This memo records a search for the biaxial strain in the (0001) plane at which B2PN (P3m1) reaches a mean nearest-neighbour distance of 1.704 Å, give or take 0.001 Å. All runs use GFN1-xTB in tblite 0.8.0. Only the following settings can be run: -1.5, -0.75, 0, +0.75 and +1.5 %.

The first run, at -0.75 %, gives 1.699 Å. It is known that stretching a crystal usually moves its atoms apart. The value I have is too low, so I stepped to 0 % on the appropriate side and obtained 1.704 Å. This is close enough to the target of 1.704 Å, and the search ends after two runs.